Using tblite 0.8.0 with GFN1-xTB, we search for the strain along [100] under uniaxial stress that gives W3MoS8 (Imm2) a mean nearest-neighbour distance of 2.4079 Å, accepting any result within 0.0008 Å of this value. Within the present set of calculations, the setting can take only the values -4.5, -3, -1.5 and 0 %, and values in between are not accessible.

We begin at 0 %, where the calculation yields 2.4185 Å. As the current result is too high and stretching a crystal usually moves its atoms apart, the search continues on the side this indicates, with -1.5 %. That run gives 2.4131 Å. Drawing a straight line through the two most recent results, we estimate that the target is reached near -2.9 %. We therefore run at -3 %, the closest available setting, and obtain 2.4078 Å. With this value inside the tolerance, the search is complete after three runs.